Target: an effective hole mass of 2.69 mₑ within 0.09 mₑ, among 16 crystals that contain magnesium. Each candidate is calculated in turn with mBJ in VASP. The structures used had been relaxed with PBEsol. Each candidate's minimum direct gap is already known from earlier calculations:

```
candidate      structure  minimum direct gap (eV)
MgCdSe2             P3m1                      2.7
MgSe         zinc blende                      4.0
MgZn4CdO6           P3m1                      1.6
Mg2ZnO3           I4/mmm                      5.6
Mg2ZnCdS4           P4mm                      2.8
Mg6ZnSe7            R-3m                      2.5
Mg2SnS3            P-3m1                      2.2
MgTiO3               R3c                      4.4
Mg3ZnCd4Te8        I-4m2                      2.3
MgZn3Se4              Pm                      3.0
MgZn3SeS3            R3m                      3.2
MgPbS2              P3m1                      2.4
Mg2Zn3CdS6          P3m1                      3.3
MgZnAs2O7             C2                      4.6
Mg2SiSnN4            I-4                      3.6
MgCdSn2O6             R3                      3.7
```

Earlier results for crystals that contain magnesium show that a larger minimum direct gap mostly goes with a larger effective hole mass. This guides the choice of candidates. First candidate: Mg2ZnCdS4, 0.54 mₑ. Since the target is undershot, the next candidate is MgZnAs2O7, whose minimum direct gap is larger at 4.6 eV, and it returns 4.20 mₑ. Linear estimate for minimum direct gap: about 3.9 eV. Next MgSe, the nearest remaining at 4.0 eV: 0.72 mₑ. By a straight line through the last two results, the target lies near a minimum direct gap of 4.3 eV. MgTiO3, at 4.4 eV, comes nearest and gives 2.70 mₑ. Close enough to 2.69 mₑ, so this is the crystal sought.